Using PBEsol in SIESTA, we search for the biaxial strain in the (001) plane that gives Sr2Ti2Sb2OF2 (I4/mmm) a volume per atom of 19.54 Å³, within a tolerance of 0.02 Å³. Only the settings 0, +0.75, +1.5 and +2.25 % can actually be computed here.

The first run, at 0 %, gives 19.30 Å³. So far the result is too low. We know that stretching a crystal usually gives it more volume. That points us to +0.75 %, and this run gives 19.41 Å³.

A straight line through the last two runs reaches the target at about +1.64 %. The nearest available setting is +1.5 %, and it gives 19.53 Å³. This lands close enough to 19.54 Å³, and we stop.